# On the dependence of the density of states near the Fermi level of Al2CoRu (P4/mmm) on thickness of a film with (110) faces

The question taken up next concerns Al2CoRu (P4/mmm): which thickness of a film with (110) faces gives it a density of states near the Fermi level of 1.55 states/eV per atom, to within 0.04 states/eV per atom? It is settled by calculations with PBEsol in GPAW. Calculations are available at 4.1, 6.2, 8.2 and 10.3 Å and at no other settings.

We begin at 10.3 Å, where the calculation yields 0.84 states/eV per atom.

The first run was placed at one end of the range of settings, and its result came out too low. Only settings on one side are left to try, so the search moves to 8.2 Å, which gives 0.92 states/eV per atom.

Still short of the target after a step in the correct direction, the search continues at 6.2 Å, which gives 1.15 states/eV per atom.

Moving the same way as before, but further, the next run at 4.1 Å gives 1.57 states/eV per atom.

That is close enough to the target of 1.55 states/eV per atom, so no further run is needed.